# Finding the shear strain between [11-20] and [0001] at which WN (WC type) reaches a target Fermi velocity

Using PBE in SIESTA 5.4.2, we search for the shear strain between [11-20] and [0001] at which the Fermi velocity of WN (WC type) equals 7.099 ×10⁵ m/s to within 0.020 ×10⁵ m/s. The calculations, however, can be carried out only at 0, +1.8, +3.6 and +5.4 %, so any answer has to come from among these settings.

The first run, at +3.6 %, gives 6.808 ×10⁵ m/s.

We are below the target and need a second point to see which way to go. At +5.4 % the calculation gives 6.594 ×10⁵ m/s.

A straight line through the last two runs reaches the target at about +1.2 %. The nearest available setting is +1.8 %, which gives 6.989 ×10⁵ m/s.

A linear estimate from the last two runs places the target near +0.8 %. The nearest setting we can use is 0 %, and there the calculation gives 7.093 ×10⁵ m/s.

This meets the target of 7.099 ×10⁵ m/s within the tolerance, which brings the search to an end.

To summarise the procedure, the table lists every run described so far, in the sequence in which it was performed.

```
strain (%)  mean Fermi velocity (×10⁵ m/s)
3.6                                  6.808
5.4                                  6.594
1.8                                  6.989
0                                    7.093
```